Matching a wanted band gap within a set of crystals that contain aluminium

In this section, 11 crystals that contain aluminium were searched for one with a band gap of 3.282 eV to within 0.100 eV. The runs were made one after another with vdW-DF-cx in SIESTA 5.4.2. Previous calculations supplied the mean nearest-neighbour distance of all candidates, which are set out in the following table.

| candidate | structure | mean nearest-neighbour distance (Å) |
|---|---|---|
| VAlAs2I2 | Cm | 2.5888 |
| Al4SbAs2P | R3m | 2.4738 |
| Lu2NbAlO7 | Cm | 1.8887 |
| NbAlBr2N2 | Pm | 2.1989 |
| Al3As2P | I-4m2 | 2.4399 |
| TiAl | P4/mmm | 2.8077 |
| AlAgPCl | R3m | 2.5603 |
| Al5InN6 | C2/m | 2.0510 |
| AlIn2P3 | P-3m1 | 2.6576 |
| AlGaB2N4 | Amm2 | 1.7019 |
| AlAgSe2 | I-42d | 2.4790 |

The selection was guided by earlier results for crystals that contain aluminium, in which the band gap was mostly smaller where the mean nearest-neighbour distance was larger.

The first crystal calculated was Al3As2P. Its band gap came out at 1.484 eV.

Too low a value led to Al5InN6, whose mean nearest-neighbour distance of 2.0510 Å was smaller. The calculation gave 3.234 eV.

With this, the crystal in question had been found, and the search concluded.